Which of these 12 crystals of space group P-6m2 has a density of 3.42 g/cm³, within 0.40 g/cm³? We find out by calculating density for one candidate after another with MEAM in LAMMPS 22 Jul 2025. We already have the mean atomic mass for every candidate, listed below.

\begin{tabular}{lr}
\hline
candidate & mean atomic mass (u) \\
\hline
Co5Pd & 66.8 \\
Co3Cu5 & 61.8 \\
FeCo3 & 58.2 \\
NiCu & 61.1 \\
LiMg2 & 18.5 \\
Ti7V & 48.3 \\
Co5Pd3 & 76.7 \\
Li7Mg & 9.1 \\
MgAl7 & 26.6 \\
NiPd & 82.6 \\
LiMg7 & 22.1 \\
Li5Mg & 9.8 \\
\hline
\end{tabular}

In crystals of space group P-6m2, the trend from earlier results is that the density is mostly higher where the mean atomic mass is higher. We'll let that guide the choice.

Starting with Li7Mg, the result is 0.73 g/cm³. Too low. Next is MgAl7, whose mean atomic mass is higher at 26.6 u, and it gives 2.54 g/cm³. This is too low. A crystal with a higher mean atomic mass is next. This is Ti7V, with a mean atomic mass of 48.3 u. It gives 4.69 g/cm³. Think of it as a window on mean atomic mass, from 26.6 u up to 48.3 u. The results so far, together with the rule behind the search, say the crystal for 3.42 g/cm³ belongs in there. No candidate we still have untried is inside the window. MgAl7 is the closest, with 2.54 g/cm³.